Which of 13 crystals that contain nitrogen has a maximum zone-centre phonon frequency without LO shift of 753 cm⁻¹, within 7 cm⁻¹? The maximum zone-centre phonon frequency without LO shift is calculated for one candidate at a time with PET-OMat-S in UPET. Values of the mean nearest-neighbour distance, known from earlier calculations, are listed for all candidates below.

| candidate | mean nearest-neighbour distance (Å) |
|---|---|
| Al3Ga3In2N8 (Pm) | 1.951 |
| Zr3HfC2N2 (Pmm2) | 2.296 |
| Ti3InN4 (Pm-3m) | 2.191 |
| Ti2V2CN (I-4m2) | 1.998 |
| Ta3CrCN3 (Pm) | 2.155 |
| Al2Ga2InN5 (R3m) | 1.949 |
| TiMoCN (R3m) | 2.128 |
| Hf2TaWN2 (P4mm) | 2.248 |
| AlGa3InN5 (Cm) | 2.068 |
| Ta2NbN3 (P3m1) | 1.997 |
| HfTi7N8 (P2/m) | 2.124 |
| YSc7N8 (C2/m) | 2.242 |
| CrWN2 (P-3m1) | 2.093 |

Among crystals that contain nitrogen, a larger mean nearest-neighbour distance has in earlier results mostly gone together with a lower maximum zone-centre phonon frequency without LO shift. The search makes use of this tendency.

The first result, for AlGa3InN5, is 621 cm⁻¹.

Being too low, the last result points to a smaller mean nearest-neighbour distance. Al2Ga2InN5, with 1.949 Å, is calculated next and gives 786 cm⁻¹.

Drawing a straight line through the last two points gives a mean nearest-neighbour distance of approximately 1.973 Å. Among the candidates not yet calculated, Al3Ga3In2N8 (1.951 Å) is nearest, and it gives 748 cm⁻¹.

With this result inside the tolerance, the crystal is identified and the search stops.